### Candidates among sheets that contain yttrium for a chosen ionisation energy

Among 9 sheets that contain yttrium, one with an ionisation energy of 5.88 eV (tolerance 0.10 eV) is sought. The ionisation energy is calculated candidate by candidate using PBEsol in VASP. The mean nearest-neighbour distance of each candidate, known from earlier calculations, is listed below.

| candidate | mean nearest-neighbour distance (Å) |
|---|---|
| LuYCl6 | 2.5718 |
| YSbS3 | 2.6010 |
| Y2Se3 | 2.7812 |
| YCl3 | 2.6255 |
| YClO | 2.4725 |
| Y2TeSe2 | 2.8653 |
| YTe2I2 | 2.8625 |
| Y2Te2Se | 2.9525 |
| YBrO | 2.5213 |

For sheets that contain yttrium, previous results suggest that the ionisation energy is mostly lower when the mean nearest-neighbour distance is larger, and the candidates are chosen with this in mind.

The first candidate is YCl3, with an ionisation energy of 8.34 eV. The value is above the target. The next candidate has a larger mean nearest-neighbour distance: Y2Te2Se, at 2.9525 Å, which gives 5.71 eV. Since this lies below the target, the next candidate is Y2TeSe2, with a smaller mean nearest-neighbour distance of 2.8653 Å. It gives 5.83 eV. That matches the target of 5.88 eV, and the search stops after three runs.